This search looks for the strain along [110] under uniaxial stress giving Ge (diamond) a mean nearest-neighbour distance of 2.4466 Å, with a tolerance of 0.0010 Å. Each run is a PET-OMAD-S calculation in UPET. Worth bearing in mind that runs are limited to -3.6, -2.4, -1.2 and 0 %.

The first run, at -2.4 %, gives 2.4367 Å. -1.2 % was chosen next because stretching a crystal usually moves its atoms apart and the last value was too low. It comes out at 2.4463 Å. That is near enough to 2.4466 Å. Search finished after two runs.